Question: which of the 9 crystals of space group P-3m1 reaches an effective electron mass of 0.566 mₑ, within 0.009 mₑ? It is answered by calculating one candidate at a time with PW91 in SIESTA 5.4.2.

Known band gaps of the candidates, from earlier calculations, are listed below.

```
candidate,band gap (eV)
Na5LiF6,6.2
Cs3Cd2PbF9,3.3
KAgBr2,2.4
RbAgCl2,2.7
CsAgCl2,2.7
Y2InN3,1.3
K5LiF6,6.0
KAgCl2,2.8
Mg3P2,1.3
```

Since earlier results for crystals of space group P-3m1 mostly pair a larger band gap with a larger effective electron mass, this trend directs the search. The first candidate is Y2InN3, with an effective electron mass of 0.415 mₑ. Too low. Next is Cs3Cd2PbF9, chosen for its larger band gap of 3.3 eV, and it gives 0.529 mₑ. Since the value is too low, the search moves to a larger band gap. The choice is K5LiF6 (6.0 eV), which gives 0.564 mₑ. That matches the target of 0.566 mₑ, and the search stops after three runs.